Our aim is to find the share of Al replaced by In at which AlN (rock salt) has a density of 4.267 g/cm³, within 0.200 g/cm³. To this end we carry out a series of r2SCAN calculations in VASP. The calculations, however, can be carried out only at 0, 25, 50, 75 and 100 %, so any answer has to come from among these settings.

At 25 %, the first calculation gives a value of 5.451 g/cm³. Since the result is too high and one point does not reveal the direction, we try 50 % next and obtain 6.561 g/cm³. That step moved away from the target, so the next run is at 0 %, on the other side, and it yields 4.149 g/cm³. Since this is within the tolerance of the target, the search ends at this point.

For reference, the runs discussed above are gathered in the following table in the order in which they were made.

<table>
<tr><th>share replaced (%)</th><th>density (g/cm³)</th></tr>
<tr><td>25</td><td>5.451</td></tr>
<tr><td>50</td><td>6.561</td></tr>
<tr><td>0</td><td>4.149</td></tr>
</table>